The question is which of 15 crystals that contain magnesium has a formation energy of -1.782 eV/atom, within 0.080 eV/atom. The formation energy is calculated one candidate at a time with SevenNet-l3i5 in SevenNet 0.13.0.

Earlier calculations give the volume per atom for every candidate. The following table lists them.

```
candidate    structure  volume per atom (Å³)
Mg3Zn4CdO8        R-3m                10.480
MgZnAgSi         F-43m                16.907
Mg2Bi           I4/mmm                25.726
Mg3BN3          P4/mmm                10.900
LiMg2In2Ni3      P-4m2                15.311
MgZnSi2P4         P2_1                20.395
MgTiInC          P-6m2                16.620
MgGa2O4         spinel                10.793
MgGaIn2          I-4m2                23.482
Mg3CdF8           P2/m                12.508
MgCd3O4             Cm                15.813
MgZnSi2N4         P2_1                10.712
MgZn3Se4          P3m1                24.516
MgZnNi            Imma                14.591
Mg2Zn3CdO6          Cm                13.052
```

Earlier results for crystals that contain magnesium show that those with a larger volume per atom mostly have a higher formation energy. This trend guides the choice of candidates.

The calculation for MgZnSi2P4 comes first. It yields -0.376 eV/atom.

The result exceeds the target. So we choose Mg3CdF8, whose volume per atom is smaller at 12.508 Å³. Its result is -3.211 eV/atom.

A straight line through the last two results puts the target at a volume per atom of about 16.483 Å³. Of the crystals left, MgTiInC comes nearest with 16.620 Å³, and it gives -0.240 eV/atom.

The target is estimated at a volume per atom of about 14.486 Å³ by a straight line through the last two points, and MgZnNi, with 14.591 Å³, is the closest remaining choice. It gives -0.299 eV/atom.

The value is above the target. The next candidate needs a smaller volume per atom. Mg2Zn3CdO6 has 13.052 Å³ and gives -1.748 eV/atom.

The tolerance is met by this crystal. The search took five runs in total.